So here's the problem: for Si2SnC (Pmm2), what pressure gives a change in volume per atom of -2.84 %, to within 0.30 %? We'll work it out with PBE calculations in the unnamed code. The set of possible runs is limited to 3, 6, 9 and 12 GPa.

The first run, at 6 GPa, gives -5.39 %. That's under the target, and a single run doesn't show the direction. So we try 12 GPa, and that gives -9.58 %. A straight line through the last two results hits the target at roughly 2.3 GPa. The nearest setting to that is 3 GPa, which gives -2.89 %. This result is within the tolerance, which ends the search.